## Finding the pressure that gives AlNi (CsCl type) a chosen density

At which pressure does the density of AlNi (CsCl type) reach 6.52 g/cm³? We allow a tolerance of 0.03 g/cm³ and find the answer with EAM calculations in LAMMPS. It helps to know from the start that runs are possible only at 0, 2.5, 5 and 10 GPa and at no setting in between.

Our first calculation is at 5 GPa, and the result is 6.45 g/cm³.

The value so far is too low. We know that pressure raises the density, so the next setting should lie on the side this points to. We try 10 GPa, which gives 6.62 g/cm³. The search ends without a matching setting. The target of 6.52 g/cm³ lies between the results for 5 GPa and 10 GPa, which are neighbouring settings, but neither result is within the tolerance. The closer of the two is 5 GPa, with 6.45 g/cm³. A straight line between the two results would reach the target at about 7.1 GPa.